Finding the biaxial strain in the (010) plane at which NiPtSiGe (Pm) reaches a target strain normal to the plane

Calculations with PBE in the unnamed code are used to find the biaxial strain in the (010) plane at which the strain normal to the plane of NiPtSiGe (Pm) equals 1.152 % to within 0.200 %. Within this work, runs are possible at -2, -1, +1 and +2 % and at no other settings.

Starting at +1 %, the calculation gives -1.205 %. It is known that a crystal that is stretched in a plane usually gets thinner across it. With the present value too low, the next run therefore uses -2 %, which yields 2.367 %.

The last two runs, joined by a straight line, place the target at about -1.0 %. At -1 %, the nearest setting to that, the result is 1.177 %. Since this result is close enough to the target of 1.152 %, the search ends.

The table below lists all runs described above, in the order in which they were carried out.

```
strain (%)  normal strain (%)
1                      -1.205
-2                      2.367
-1                      1.177
```